Which of 8 crystals of space group Pmm2 that contain oxygen has an effective electron mass of 0.9 mₑ, within 0.1 mₑ? We calculate the effective electron mass one candidate at a time with PBE in VASP 6.6.1. Earlier calculations give the band gap of each candidate, listed below.

```
candidate   band gap (eV)
Mg2ScTaO6           2.598
NbPb2BiO6           1.594
BaHf2PbO6           3.461
SrZr2SnO6           2.987
BaSrTiPbO6          1.177
NaAgGeO3            0.442
BaSrZrTiO6          2.409
Ca2ZrSnO6           2.434
```

In earlier results for crystals of space group Pmm2 that contain oxygen, band gap and effective electron mass mostly rise together: a larger band gap tends to mean a larger effective electron mass.

First up is Ca2ZrSnO6. Its effective electron mass is 0.4 mₑ. With the result below the target, the next choice is BaHf2PbO6, which has a larger band gap of 3.461 eV. Its result is 1.0 mₑ. That lies close enough to 0.9 mₑ, so this is the crystal the search was meant to find.